**Matching a required mean nearest-neighbour distance within a set of crystals of space group I-4m2**

Calculations with PET-MAD-S 1.6 in UPET were run on one candidate at a time to find which of 9 crystals of space group I-4m2 had a mean nearest-neighbour distance of 2.231 Å, within 0.030 Å.

Each candidate is listed below with its mean atomic mass, which was known before the search.

| candidate | mean atomic mass (u) |
|---|---|
| YAl2InN4 | 39 |
| TiBN2Cl | 24 |
| TiSnO4 | 38 |
| VWO4 | 50 |
| Zn2CdSeS2 | 64 |
| InSi | 71 |
| In2CuAsS2 | 72 |
| GeBiSbSe4 | 103 |
| Al2GaSbAs2 | 66 |

Candidates were picked using a trend seen in earlier results for crystals of space group I-4m2, where those with a higher mean atomic mass mostly showed a larger mean nearest-neighbour distance. VWO4 was calculated first and gave 1.937 Å. The result was below the target, so the next candidate had a higher mean atomic mass. This was In2CuAsS2 (72 u), which gave 2.444 Å. A straight line through the last two results gave about 63 u for the mean atomic mass at the target. The candidate left closest to this was Zn2CdSeS2, at 64 u, and it gave 2.404 Å. The search ended without a match. Based on the results so far and the rule that guided the search, the wanted crystal was expected to have a mean atomic mass between 50 u and 64 u, but none of the untried candidates fell in that range. The closest result was that of Zn2CdSeS2, at 2.404 Å.